### Thickness of a film with (100) faces and the surface energy of LaInO (P4/nmm)

The aim is to find the thickness of a film with (100) faces for which LaInO (P4/nmm) has a surface energy of 0.698 J/m², to within 0.007 J/m². Calculations with r2SCAN, carried out in VASP, serve this purpose. The set of permitted settings comprises 4, 6.1, 8.1 and 10.1 Å and nothing beyond these.

At 4 Å, the first run produces a value of 0.760 J/m². Because the initial run employed an extreme setting and its result exceeded the target, the search can continue in one direction only. The setting 8.1 Å is taken next and yields 0.698 J/m². The result is therefore close enough to the target of 0.698 J/m², and the search ends after two runs.